## Pd (fcc): adjusting share of Pd replaced by Au to reach a chosen density

The question here is which share of Pd replaced by Au gives Pd (fcc) a density of 15.93 g/cm³, within 0.30 g/cm³. We calculate the density with WC, using GPAW. We can only run the calculations at 0, 25, 50, 75 and 100 %.

We begin with a run at 25 %, which gives 13.95 g/cm³. The value lies below the target. Since a single run does not tell us the direction, we try 75 % next and obtain 17.34 g/cm³. A straight line through the last two runs reaches the target at about 54 %. The nearest available setting is 50 %, which gives 15.73 g/cm³. This meets the target of 15.93 g/cm³ within the tolerance, and the search finishes after three runs.